## Share of Ge replaced by Bi as a route to a target lattice parameter a in SiGe (Cm)

For SiGe (Cm), we seek the share of Ge replaced by Bi at which the lattice parameter a comes to 13.011 Å within 0.007 Å, using PET-MAD-S 1.6 calculations in UPET. Calculations are available only at 0, 4, 6.67 and 10 %, so the answer must be chosen from these settings.

The search begins at 6.67 % with a value of 13.114 Å.

The value is above the target. As a single point gives no direction, the next run is at 4 %, which yields 13.073 Å.

The change was in the right direction yet fell short, and 0 % is tried next, with 13.015 Å as the result.

With this result inside the tolerance, the search stops.